Using LDA+U in Quantum ESPRESSO, we calculate the mean nearest-neighbour distance of 13 crystals that contain oxygen one by one until a value of 1.9018 Å, within 0.0100 Å, turns up.

The table below gives the known mean atomic mass of every candidate.

| candidate | mean atomic mass (u) |
|---|---|
| HfTiO4 (I-4m2) | 48.39 |
| Mg2SiO4 (spinel) | 20.10 |
| Ti3SiO8 (Immm) | 24.97 |
| ZnAl2O4 (spinel) | 26.19 |
| MgZnO2 (Pmmn) | 30.42 |
| HfTi3O8 (Immm) | 37.51 |
| CaTiO3 (Pnma) | 27.19 |
| ZrTi3O8 (Immm) | 30.23 |
| SrZrO3 (cubic perovskite) | 45.37 |
| Ba2HfTiO6 (Fm-3m) | 59.70 |
| TiGeO4 (Cmmm) | 30.75 |
| MgZn3O4 (Pm) | 35.56 |
| TiO2 (I4_1/amd) | 26.62 |

Earlier results for crystals that contain oxygen point to a trend. A higher mean atomic mass mostly comes with a larger mean nearest-neighbour distance, so we pick candidates accordingly. We start with TiO2. Its mean nearest-neighbour distance comes out as 1.9243 Å. That result is too high, so a crystal with a lower mean atomic mass comes next: Ti3SiO8, whose mean atomic mass is 24.97 u. It gives 1.8408 Å. Because the result is too low, ZnAl2O4 is calculated next. Its mean atomic mass of 26.19 u is higher, and it yields 1.9056 Å. The result is close enough to 1.9018 Å, so we have found the crystal we were after.